### Finding the share of Zn replaced by Mg that gives ZnAu (CsCl type) a chosen density

Problem: find the share of Zn replaced by Mg for which the calculated density of ZnAu (CsCl type) lies within 0.2 g/cm³ of 12.8 g/cm³. Method: PBEsol, in VASP. Only the following settings are available for runs: 0, 33.3, 66.7 and 100 %.

At 100 %, the starting point, the result is 10.6 g/cm³.

An initial calculation at the limit of the range gave a value below the target. Only settings in one direction are therefore left, and 66.7 % follows with 11.8 g/cm³.

Drawing a straight line through the last two results, we expect the target near 39 %. We run at 33.3 %, the closest setting available, and obtain 12.9 g/cm³.

This result is close enough to the target of 12.8 g/cm³, and we stop here after three runs.

The runs discussed so far are summarised below, in the sequence in which they were performed.

| share replaced (%) | density (g/cm³) |
|---|---|
| 100 | 10.6 |
| 66.7 | 11.8 |
| 33.3 | 12.9 |